Among 11 crystals of space group P-4m2, which one has a band gap of 1.383 eV, within 0.070 eV? PBE+D3(BJ) calculations in Quantum ESPRESSO 7.5 are run for one candidate at a time. Formation energy for each candidate, from earlier calculations:

| candidate | formation energy (eV/atom) |
|---|---|
| Cd2TeSe | -0.43 |
| CaHgCl4 | -1.56 |
| CuAgBr2 | -0.29 |
| MgCdTe2 | -0.57 |
| CdHgCl4 | -0.89 |
| NaLiHgTe2 | -0.49 |
| HgIBr | -0.60 |
| MgHgCl4 | -1.27 |
| ZnCdTe2 | -0.34 |
| ZnHgCl4 | -0.92 |
| CdHgI4 | -0.70 |

For crystals of space group P-4m2, earlier results indicate that the band gap is mostly smaller where the formation energy is higher. The search uses this to decide which candidate to try.

The search starts with NaLiHgTe2. The result is 0.394 eV.

Too low. Next is a crystal with a lower formation energy, ZnHgCl4 at -0.92 eV/atom. Result: 2.220 eV.

A straight line through the last two points meets the target near a formation energy of -0.72 eV/atom. Among those left, CdHgI4 is nearest with -0.70 eV/atom. Its result is 1.429 eV.

This crystal meets the target. Done.